**Adjusting the biaxial strain in the (001) plane to reach a target mean nearest-neighbour distance in AlInAsP (Pmm2)**

The task was to determine the biaxial strain in the (001) plane that brings the mean nearest-neighbour distance of AlInAsP (Pmm2) to 2.443 Å within 0.002 Å. I used PET-MAD-S 1.6 in UPET for this. Only the settings -3, -2, -1 and 0 % can be run, and no values in between.

The starting point was 0 %, where the result was 2.457 Å. With the result too high, I relied on the fact that stretching a crystal usually moves its atoms apart. That points towards -2 %, which gave 2.440 Å. With the target between the values at -2 % and 0 %, I chose -1 % in between. It gave 2.449 Å. No setting meets the requirement. The target of 2.443 Å lies between the results for -2 % and -1 %, which are neighbouring settings, but neither result is within the tolerance. The closer of the two is -2 %, with 2.440 Å. A straight line between the two results reaches 2.443 Å at about -1.7 %.